### A search among crystals that contain platinum for a chosen minimum direct gap

Among 10 crystals that contain platinum, a crystal with a minimum direct gap of 1.3 eV, within 0.1 eV, was sought. Candidates were calculated one after another with HSE06@PBE in GPAW. Prior to these calculations, r2SCAN had been used to relax the crystal structures. The table below gives the mean atomic mass of every candidate, which was known beforehand.

| candidate | structure | mean atomic mass (u) |
|---|---|---|
| HgPt3O6 | Cmmm | 88.18 |
| NaPt2S3 | R-3m | 84.89 |
| CsPt2Te3 | R-3m | 150.98 |
| K2PtF4 | P4/mmm | 49.90 |
| Li2PtCl6 | Fm-3m | 46.85 |
| Cs2PtCl6 | Fm-3m | 74.84 |
| Cs3PtF5 | P4/mbm | 76.53 |
| CsPt2Se3 | R-3m | 126.66 |
| Rb2PtC2 | P-3m1 | 78.01 |
| Rb2PtI6 | Fm-3m | 125.27 |

For crystals that contain platinum, a higher mean atomic mass had mostly coincided with a smaller minimum direct gap in earlier results, so candidates were selected with this in mind.

The calculation for Rb2PtC2, the first candidate, gave 1.9 eV. The value exceeded the target, and HgPt3O6, whose mean atomic mass of 88.18 u was higher, was calculated next. It gave 1.0 eV. Based on a linear estimate from the last two results, the target corresponded to a mean atomic mass of about 84.79 u. Next came NaPt2S3, the nearest remaining candidate (84.89 u), which gave 1.9 eV. No candidate was found to meet the requirement. From the computed values and the search rule, the mean atomic mass of the wanted crystal was expected to lie between 84.89 u and 88.18 u. None of the candidates not yet calculated fell there. The best result remained 1.0 eV, obtained for HgPt3O6, after three runs in total.